At which share of V replaced by W does the bulk modulus of V (bcc) reach 233.9 GPa, within 5.0 GPa? We answer this with PET-OMAD-S calculations in UPET 0.3.1. Runs are possible only at 25, 50, 75 and 100 %, so the answer is limited to these settings.

The search begins at 25 %, which gives 196.0 GPa.

Run one was made at the edge of the available settings. Its value was too low, which leaves settings on one side only. Setting 50 % comes next and gives 234.9 GPa. With this, the target is met and the search is complete.